The aim of this search is to find which of 12 crystals that contain gallium has a minimum direct gap of 1.92 eV, within 0.10 eV. The minimum direct gap is calculated for one candidate at a time with HSE06 in VASP. All calculations start from structures that had previously been relaxed with PBEsol. For all candidates the mean atomic mass is available in advance. The values are as follows.

```
candidate           mean atomic mass (u)
GaInSb2 (R3m)                     107.02
ScGaO3 (R-3)                       32.54
ScAl2Ga3As6 (P3m1)                 63.14
Na2Ga2Te3Se (Fmm2)                 80.90
AlGa5N6 (Cm)                       38.30
Ga2In2SbAs3 (Pm)                   89.45
ZnGaTlO4 (R3m)                     57.64
YSc2Ga3N6 (Cm)                     39.34
Ga2InSbP2 (I-4m2)                  73.00
Al4GaInN6 (Cm)                     31.38
ScGa2InN4 (P3m1)                   44.41
Ga3AlAs4 (R3m)                     66.98
```

For crystals that contain gallium, a higher mean atomic mass has mostly been accompanied by a smaller minimum direct gap in earlier results. This relation is used to direct the search.

The search started from Ga3AlAs4, for which the calculated minimum direct gap is 1.59 eV.

As the value is too low, the search moved to a lower mean atomic mass, taking ScAl2Ga3As6 (63.14 u). The outcome was 1.74 eV.

Since the value falls short of the target, the next candidate was chosen with a lower mean atomic mass. This is ZnGaTlO4, at 57.64 u, and the result was 1.93 eV.

This crystal is therefore the one sought, and the search is concluded after three runs.